We want the biaxial strain in the (10-10) plane at which the density of Ta5P6 (P6_3/mcm) comes to 9.97 g/cm³, give or take 0.01 g/cm³, and we are finding it with MACE-MPA-0 in MACE. For now, the set of settings we can run is limited to 0, +0.75, +1.5 and +2.25 %.

The first run, at 0 %, gives 10.15 g/cm³. Our current value is too high, and stretching a crystal usually lowers its density. That tells us which side to search, so the next setting was +0.75 %, giving 10.06 g/cm³. A straight line through the last two runs reaches the target at about +1.50 %. The nearest setting we can use is +1.5 %, which gives 9.97 g/cm³. With that inside the tolerance, we can stop. The search used three runs altogether.